For SiC (P6_3mc), we are looking for the isotropic strain that gives a width of the top valence band of 2.60 eV within 0.01 eV. Each run is a PBEsol calculation in the unnamed code. We can carry out the calculations at -3, -2.25, -1.5, -0.75 and 0 %, and at no other settings.

We started at 0 % and got 2.47 eV. A value that is too low from the very end of the range narrows things down to one side. Our next run therefore used -1.5 %, and it returned 2.54 eV.

The linear estimate from the two most recent runs is about -2.79 %, so we went to the nearest available setting, -3 %. That gives 2.61 eV. That result falls inside the tolerance, which completes the search.